To establish the share of Si replaced by Ge that gives NiPdIr2Si4 (Pm) a lattice parameter a of 5.4377 Å, within 0.0030 Å, a series of LDA calculations is run in SIESTA 5.4.2. Calculations are available only at 0, 25, 50, 75 and 100 %.

The first run, at 100 %, gives 5.4802 Å. A value that is too high at the very edge of the range leaves only one direction open. Accordingly, 75 % is tried next, with a result of 5.4436 Å. The result approached the target without reaching it, so the search continues in the same direction. At 50 % the value is 5.4358 Å. The value is thus close enough to the target of 5.4377 Å, and the search concludes. Interpolated between the calculated points, exactly 5.4377 Å would be attained at about 56.1 %.